Finding a crystal with a wanted shear modulus among crystals of space group Cmmm

This search goes through 9 crystals of space group Cmmm to find one with a shear modulus of 95.07 GPa, within 3.00 GPa. The shear modulus is calculated with PBE in the unnamed code, one candidate at a time.

Earlier calculations give the volume per atom of each candidate, listed in the table below.

```
candidate,volume per atom (Å³)
HfSiO4,10.42
Mg3Sn,23.28
VWO4,10.81
W2MoO9,15.27
BaSrPb2O6,15.92
Ti6CN5,9.67
TaIrO4,11.53
CaZr2PbO6,13.98
WMo,15.97
```

Among crystals of space group Cmmm, those with a larger volume per atom have mostly shown a lower shear modulus in earlier results. That rule guides the choice here.

1. The first candidate is TaIrO4, and its shear modulus comes out as 71.81 GPa.
2. That falls short, so the next candidate is HfSiO4, with a smaller volume per atom of 10.42 Å³. Its result is 128.92 GPa.
3. Using a straight line through the two latest results, the estimate is a volume per atom of about 11.08 Å³. Of the candidates left, VWO4 (10.81 Å³) is closest, and its result is 113.39 GPa.

So far the search has not found a match. From the results and the rule that guided the search, the crystal we want should have a volume per atom between 10.81 Å³ and 11.53 Å³, yet none of the remaining candidates falls in that range. The closest result came from VWO4, with 113.39 GPa.